The aim was to find the biaxial strain in the (001) plane at which the density of FeNi3 (I4/mmm) reached 9.25 g/cm³, within 0.01 g/cm³. Each run was an EAM calculation in LAMMPS. Runs were possible only at -2.4, -1.2, 0, +1.2 and +2.4 %.

A first run was made at 0 %, giving 9.17 g/cm³. The value so far was too low. Since stretching a crystal usually lowers its density, the next run used -1.2 %, which gave 9.25 g/cm³. That value was close enough to 9.25 g/cm³, and the search stopped there, having taken two runs.